Which of these 14 crystals that contain oxygen reaches a volume per atom of 11.33 Å³? A miss of up to 0.30 Å³ is allowed. We compute the volume per atom of one candidate after another, using PBEsol in the unnamed code. The mean atomic mass is already known for every candidate. It is listed below.

| candidate | structure | mean atomic mass (u) |
|---|---|---|
| TaGaO4 | I4_1/amd | 52.44 |
| LiV2O5 | Pmmn | 23.60 |
| BaWO4 | I4_1/a | 64.19 |
| TiGeO4 | P6_3 | 30.75 |
| Ca2Mn3O8 | C2/m | 28.69 |
| CuGeO3 | R-3 | 36.83 |
| Mg2MnZnO4 | P4mm | 29.12 |
| ScAl2BiO6 | R3 | 40.39 |
| GaInCdO4 | Imma | 51.56 |
| Zn2SeO | P-4m2 | 56.43 |
| K2TaVO6 | Fm-3m | 40.61 |
| LuV4AgO12 | P-1 | 37.70 |
| Ba2CaSn3O9 | P-3m1 | 54.32 |
| TaSbO4 | I-4m2 | 61.12 |

Earlier work on crystals that contain oxygen helps here. In those crystals, the volume per atom mostly rises as the mean atomic mass rises. So we pick candidates accordingly.

TiGeO4 comes first. Its volume per atom is 21.44 Å³.

The result is above the target. We move to LiV2O5, with a lower mean atomic mass of 23.60 u. Its result is 11.47 Å³.

This is the crystal we were looking for.